Question: which of 10 crystals that contain lithium has a basal-plane Drude plasma energy of 4.1 eV, within 0.2 eV? The basal-plane Drude plasma energy is calculated with PBEsol in the unnamed code, one candidate at a time.

For each candidate, the volume per atom from earlier calculations is as follows.

```
candidate          volume per atom (Å³)
LiTi2 (I4/mmm)                     17.7
LiPd (WC type)                     13.5
Li3Ga2 (R-3m)                      14.6
LiMg2P2 (I4/mmm)                   19.3
LiTiTe2 (P-3m1)                    22.3
LiPt (WC type)                     13.5
LiTiSe2 (P-3m1)                    17.7
LiPt5 (P6/mmm)                     17.2
LiGaSb (P6_3/mmc)                  20.3
Li3Al2 (R-3m)                      15.9
```

Among crystals that contain lithium, a larger volume per atom mostly goes with a lower basal-plane Drude plasma energy, according to earlier results. The choice of the next candidate follows this trend.

First, Li3Ga2 is calculated, giving 5.9 eV.

The value is above the target. The next candidate, LiTiSe2, has a larger volume per atom (17.7 Å³) and gives 4.1 eV.

This meets the target within the tolerance, and the search among the crystals ends here.